Our target is a bulk modulus of 213 GPa, with a tolerance of 6 GPa, somewhere among 10 crystals that contain gold. We calculate the candidates one by one with PET-MAD-S 1.6 in UPET.

We start from the formation energy of the candidates, taken from earlier calculations and collected in the table below.

\begin{tabular}{lrr}
\hline
candidate & structure & formation energy (eV/atom) \\
\hline
CuAu3Sn4 & P-3m1 & -0.095 \\
Na4Au2SbAs & Amm2 & -0.566 \\
Cu2AgAu & I4/mmm & 0.018 \\
CuAuSn8 & C222 & 0.089 \\
AlAuPt10As2 & Pmmm & -0.332 \\
Au3PtSn2Bi2 & P3m1 & -0.146 \\
AuRu & WC type & 0.497 \\
In3Ag7Au2 & Amm2 & 0.003 \\
NaAuAs & P6\_3/mmc & -0.372 \\
AuPtSn8 & C222 & -0.096 \\
\hline
\end{tabular}

For crystals that contain gold, earlier results suggest that the bulk modulus is mostly higher when the formation energy is higher. The choice of candidates follows this trend. The search begins with Au3PtSn2Bi2, whose bulk modulus is 82 GPa. Too low, so we choose a higher formation energy. The next candidate is CuAuSn8 (0.089 eV/atom), which gives 54 GPa. The result for CuAuSn8 does not follow the rule of thumb and moves away from the target. We keep in mind that the formation energy is not the only factor and go on. Since the value is too low, we pick AuRu, whose formation energy is higher at 0.497 eV/atom. The calculation gives 209 GPa. The result for AuRu, 209 GPa, lies within the tolerance, so we stop here. It took three runs to reach 213 GPa.